This memo describes a search among 11 crystals of space group Cmmm for a crystal whose Drude plasma energy is 9.666 eV, within 0.060 eV. Each candidate is calculated in turn with PBE in VASP 6.6.1. From earlier calculations, the volume per atom is already known for each candidate. The values are as follows.

| candidate | volume per atom (Å³) |
|---|---|
| CoNiPd2 | 13.3 |
| FeCoNi2 | 11.1 |
| NiCu2Pt | 12.8 |
| LiZn | 14.7 |
| FeCoPd2 | 13.6 |
| Co2NiPt | 12.3 |
| Co2PdPt | 13.4 |
| Al3Ag | 16.8 |
| FeCoPt2 | 13.8 |
| CoCu2Pt | 12.9 |
| TaMo3 | 16.4 |

In earlier results for crystals of space group Cmmm, the volume per atom and the Drude plasma energy mostly rise together, so that a larger volume per atom tends to mean a higher Drude plasma energy. The candidates are picked with this in mind. First, FeCoNi2 is calculated, giving 6.076 eV. Since the value is too low, the next choice is TaMo3, with a larger volume per atom of 16.4 Å³. The result is 6.937 eV. This is too low, so the next candidate has a larger volume per atom: Al3Ag, whose volume per atom is 16.8 Å³. It gives 9.626 eV. With this result, the search for a crystal near 9.666 eV is complete.